**Finding the biaxial strain in the (0001) plane that gives Ba2LaTaO6 (R-3) a chosen minimum direct gap**

Using VASP with PW91, runs at several values of the biaxial strain in the (0001) plane are made until the minimum direct gap of Ba2LaTaO6 (R-3) is within 0.03 eV of 3.27 eV. Before these calculations, all structures had been relaxed with PBE. Runs are available only at the following settings: 0, +1.5, +3 and +4.5 %.

The first calculation is done at 0 % and comes out at 3.76 eV. Since the first value, taken at one end of the available settings, was too high, the remaining candidates all lie on a single side. Next comes +1.5 %, and it gives 3.70 eV. The last step went the right way but not far enough, so the next run goes further, to +4.5 %. It gives 3.26 eV. That falls within the tolerance, which completes the search in three runs. An interpolation between the runs puts the point of exactly 3.27 eV at about +4.43 %.